The task: find the biaxial strain in its plane at which CrGeTe3 (single layer) has an ionisation energy of 5.164 eV, give or take 0.020 eV. Calculations with LDA, run in GPAW 26.7.0, will answer it. As a preparation step, all crystal structures were relaxed with PBEsol. You cannot pick any value you like here. Runs are possible at 0, +0.8, +1.6 and +3.2 %, and at no other settings.

Our first try is at 0 %, and it gives 5.055 eV.

The first run already used a setting at the end of the range, and its value came out too low. That leaves only the settings on one side of it, so the next run uses +0.8 %. It gives 5.162 eV.

We are now within the tolerance, which ends the search after two runs.